Minimum direct gap of GaN (wurtzite) as a function of shear strain between [1-100] and [0001]

The shear strain between [1-100] and [0001] is sought at which the minimum direct gap of GaN (wurtzite) comes to 3.048 eV, to within 0.008 eV. Runs use HSE06@PBE with GPAW. The crystal structures were relaxed beforehand with PBEsol. Calculations are available only at 0, +1.8, +3.6 and +5.4 %.

Starting at 0 %, the run gives 3.208 eV. Because the first run, at the end of the range, gave too high a value, all remaining candidates lie on one side. The next is +3.6 %, with a result of 3.110 eV.

Drawing a straight line through the last two runs puts the target near +5.9 %. The closest available setting is +5.4 %, which gives 3.047 eV. The result lies within the tolerance, and the search stops here.